Control of the lattice parameter c of Cd2TeS (P3m1) by share of S replaced by Se

We determine, with PET-MAD-S 1.6 in UPET, the share of S replaced by Se at which Cd2TeS (P3m1) attains a lattice parameter c of 7.270 Å to within 0.007 Å. The accessible settings are restricted to 0, 25, 50, 75 and 100 %.

Starting at 25 % gives 7.250 Å. Too low, but the trend is not yet known. A second run at 0 % yields 7.220 Å. From a straight line through the last two points, the target lies near 42 %. The run at 50 %, closest to it, yields 7.284 Å. Settings 25 % and 50 % are neighbours whose results enclose the target of 7.270 Å. Neither is within tolerance, so no setting qualifies. The closest result, 7.284 Å, comes from 50 %. A linear estimate places the target at about 40 %.

All runs described above are listed below in the order performed.

```
share replaced (%)  c (Å)
25                  7.250
0                   7.220
50                  7.284
```